The aim is to determine the biaxial strain in the (001) plane for which FeNiPd2 (P4/mmm) attains a magnetocrystalline anisotropy per volume of 0.195 MJ/m³, within a tolerance of 0.030 MJ/m³. The calculations are carried out in the unnamed code with r2SCAN. Calculations are available only at the following settings: -1, 0, +1 and +2 %.

Starting at 0 %, the value obtained is 0.128 MJ/m³. The result lies below the target. To establish the direction of the trend, a second run is performed at −1 %, with the result 0.276 MJ/m³. Between the neighbouring settings −1 % and 0 % the result passes the target of 0.195 MJ/m³, but neither setting comes within the tolerance. The setting 0 % gives the closest value, 0.128 MJ/m³. Interpolating linearly, the target would be reached at roughly −0.5 %.